Finding the share of Zn replaced by Mg that gives ZnTe (zinc blende) the density we want

At which share of Zn replaced by Mg does ZnTe (zinc blende) reach a density of 5.2 g/cm³, within 0.1 g/cm³? We answer that by running PET-OMAD-S calculations in UPET 0.3.1. Keep in mind that the choices are 0, 25, 50, 75 and 100 %. We can't do a run at any other setting.

At 100 %, the result is 3.8 g/cm³. Too low on the first try, and that was at the end of the range, so there is nothing further in that direction. We go to 75 %, which comes out at 4.2 g/cm³. That moved us toward the target but not all the way, so we push on to 50 %. It gives 4.7 g/cm³. A straight line through the last two runs hits the target at about 25 %. The nearest setting we can use is 25 %, which gives 5.2 g/cm³. This is close enough to 5.2 g/cm³, within the tolerance, so the search is done after four runs.